Finding the biaxial strain in the (010) plane that sets the density of TaNbAsP (Imm2)

Which biaxial strain in the (010) plane brings the density of TaNbAsP (Imm2) to 9.94 g/cm³ within 0.02 g/cm³? Runs with PBEsol in VASP 6.6.1 answer this. The available settings are -3.6, -2.4, -1.2 and 0 %. No other settings can be run.

At 0 %, the first run gives 9.68 g/cm³.
The value so far is too low. Since stretching a crystal usually lowers its density, the next setting is −1.2 %. It gives 9.81 g/cm³.
The linear estimate is about −2.4 %. We use −2.4 %, the nearest setting, and obtain 9.93 g/cm³.
The result meets the tolerance. We stop here.

Here are all the runs, in the order they were carried out.

| strain (%) | density (g/cm³) |
|---|---|
| 0 | 9.68 |
| −1.2 | 9.81 |
| −2.4 | 9.93 |